We ask at which strain along [010] under uniaxial stress the isotopically pure lattice thermal conductivity at 300 K of Al3AsPN (Imm2) reaches 20.53 W/(m K), within 0.07 W/(m K). We answer this with PET-OMat-S calculations in UPET 0.3.1. Calculations are available only at -1, -0.5, 0, +0.5 and +1 %.

The first run, at 0 %, gives 21.46 W/(m K). This is above the target. We probe a second setting, −0.5 %, to find the trend. The result is 21.75 W/(m K).

The change moved away from the target. The next run is on the opposite side, at +0.5 %. This yields 20.98 W/(m K). A straight line through the last two runs reaches the target near +1.08 %. The nearest available setting is +1 %. It gives 20.58 W/(m K). With this result inside the tolerance, the search stops.

The following table records each run in the sequence in which it was carried out.

| strain (%) | lattice thermal conductivity at 300 K, single isotopes (W/(m K)) |
|---|---|
| 0 | 21.46 |
| −0.5 | 21.75 |
| 0.5 | 20.98 |
| 1 | 20.58 |